## Looking through point defects in crystals that contain tungsten for a given change in volume per atom

I looked for a crystal among 15 point defects in crystals that contain tungsten whose change in volume per atom is −0.43 %, allowing 0.10 % either way, using PBE+D3(BJ) in VASP on one candidate at a time. Below is the distance to the site's neighbours of each candidate, taken from earlier calculations.

| candidate | crystal structure | defect | mean distance to neighbours (Å) |
|---|---|---|---|
| VWTe2S2 | P-6m2 | Br-doped, cell of 24 atoms | 2.519 |
| W3MoSeS7 | P3m1 | Sb-doped, cell of 48 atoms | 2.777 |
| ZrWSe2S2 | P3m1 | 25% Cl | 2.616 |
| W2SeS3 | P-6m2 | Cl-doped, cell of 36 atoms | 2.510 |
| TaWSe4 | P-6m2 | Sb-doped, cell of 24 atoms | 2.758 |
| TaW3Se4S4 | P3m1 | Nb-doped, cell of 36 atoms | 2.513 |
| NbWSe3S | P3m1 | P-doped, cell of 24 atoms | 2.430 |
| WSeS | P-6m2 | P-doped, cell of 24 atoms | 2.430 |
| Ta2W2TeSe7 | Cm | I-doped, cell of 24 atoms | 2.775 |
| WMoS4 | R3m | Sb-doped, cell of 24 atoms | 2.757 |
| NbWTe2S2 | P3m1 | 25% Bi | 3.099 |
| NbWSe2S2 | P3m1 | 25% Cl | 2.519 |
| WMo3TeS7 | P3m1 | V-doped, cell of 36 atoms | 2.495 |
| W2Se3S | P3m1 | Br-doped, cell of 24 atoms | 2.630 |
| WMoSeS3 | P3m1 | 3.7% Bi | 2.829 |

Among point defects in crystals that contain tungsten, a larger distance to the site's neighbours has mostly gone with a larger change in volume per atom in earlier results, so I let that guide which candidate to try.

The first run, on Nb-doped TaW3Se4S4, gives 0.50 %.

The result is too high. Next is P-doped NbWSe3S, whose distance to the site's neighbours is smaller at 2.430 Å, and it gives −0.48 %.

I stopped here, since this crystal fits the target of −0.43 %.